# Target minimum direct gap: a search through crystals of space group P2_1/c

Task: find which of 9 crystals of space group P2_1/c had a minimum direct gap of 3.765 eV, within 0.100 eV. The minimum direct gap was calculated with HSE06 in VASP, one candidate at a time. The calculations started from structures already relaxed with PBEsol.

Listed below is the mean atomic mass of each candidate, known in advance.

```
candidate  mean atomic mass (u)
LiScTe4                    93.7
BaLa2ZrO6                  60.2
MgGeN2                     31.2
LiBO2                      12.4
ZrTiPb2O6                  64.9
YScGa2O6                   36.9
Zn3P2O8                    29.7
OsSbSe                    130.3
LaTaO4                     64.0
```

Previous results for crystals of space group P2_1/c had shown that the minimum direct gap was mostly smaller where the mean atomic mass was higher. This was used to pick candidates.

The first crystal calculated was LiScTe4, with a result of 0.822 eV.

Too low, so a crystal with a lower mean atomic mass was taken next: YScGa2O6 (mean atomic mass 36.9 u). It gave 3.974 eV.

Above target, so the search went to BaLa2ZrO6, whose mean atomic mass of 60.2 u is higher. Result: 3.821 eV.

That matched the target of 3.765 eV within the tolerance, and the search among crystals stopped here.